# Finding the biaxial strain in the (001) plane that gives ZnSnP2 (I-42d) a chosen density

For ZnSnP2 (I-42d), the task is to locate the biaxial strain in the (001) plane that gives a density of 4.633 g/cm³, with a tolerance of 0.007 g/cm³. The runs are done with PBEsol in GPAW 26.7.0. It is worth keeping in mind that the runs are limited to a fixed set of settings, namely -1, 0, +1 and +2 %.

Our first run is at 0 %. It gives 4.586 g/cm³.

Our current result is too low. We know from physics that stretching a crystal usually lowers its density. This points to -1 % as the next setting, and the calculation gives 4.633 g/cm³. Since this lies within the tolerance, no further runs are needed. In total the search took two runs.